The task is to find the strain along [001] under uniaxial stress at which the density of Ga2B3P5 (Imm2) reaches 3.751 g/cm³, within 0.004 g/cm³. This is answered by calculations with PBEsol in VASP. A run may be performed at each of the settings -2.4, -1.2, 0, +1.2 and +2.4 %, but at no other setting.

The first run, at 0 %, gives 3.730 g/cm³. It is known that stretching a crystal usually lowers its density. As the value so far is too low, the next setting lies on the side this indicates, and the run at -1.2 % gives 3.752 g/cm³. This result is acceptable within the tolerance, which ends the search.